Here we have 12 crystals of space group P1, and we want the one whose band gap is 2.80 eV, within 0.10 eV. We'll compute band gap candidate by candidate with PBE in GPAW. Earlier calculations give us the formation energy for each candidate, listed here:

<table>
<tr><th>candidate</th><th>formation energy (eV/atom)</th></tr>
<tr><td>Nb8As5P3</td><td>−0.8155</td></tr>
<tr><td>MgZnSiGeN4</td><td>−0.6329</td></tr>
<tr><td>Y2TaNbO8</td><td>−3.1400</td></tr>
<tr><td>W2MoSi5Ge</td><td>−0.2506</td></tr>
<tr><td>Mg3ZnSi2Ge2N8</td><td>−0.7317</td></tr>
<tr><td>Co2Ni2Si3Ge</td><td>−0.4545</td></tr>
<tr><td>CdSiGeSnO7</td><td>−1.8114</td></tr>
<tr><td>GeSnSb4Te8</td><td>−0.0674</td></tr>
<tr><td>Al5Ga7C3</td><td>0.3016</td></tr>
<tr><td>Al5InAs3P3</td><td>−0.4981</td></tr>
<tr><td>GaAuGeTe3Se</td><td>−0.2112</td></tr>
<tr><td>Al3In5O12</td><td>−1.9937</td></tr>
</table>

So to pick the next candidate, we lean on what earlier results show for crystals of space group P1: those with a higher formation energy mostly have a smaller band gap.

We start with GeSnSb4Te8, and its band gap comes out at 0.15 eV. This is too low. A crystal with a lower formation energy is next. This is Al3In5O12, with a formation energy of −1.9937 eV/atom. It gives 1.73 eV. Too low. Next is Y2TaNbO8, whose formation energy is lower at −3.1400 eV/atom, and it gives 2.89 eV. Y2TaNbO8 works, with 2.89 eV. We needed three runs to find it.